### Finding the strain along [001] under uniaxial stress at which CuSbS2 (Pnma) reaches a target band gap

At what strain along [001] under uniaxial stress is the band gap of CuSbS2 (Pnma) 0.59 eV, to within 0.01 eV? We find out with PBEsol calculations in the unnamed plane-wave code. Runs are possible only at -1, -0.5, 0, +0.5 and +1 %.

Starting at 0 %, the calculation returns 0.61 eV. That is too high. One run does not show which way to go, so a second run follows at +0.5 %. It gives 0.64 eV. The last two runs, joined by a straight line, point to about −0.33 %. The next run, at −0.5 %, the nearest available setting, gives 0.59 eV. That is within the tolerance. The search ends after three runs.

In order of execution, the runs are as follows.

```
strain (%)	band gap (eV)
0	0.61
0.5	0.64
-0.5	0.59
```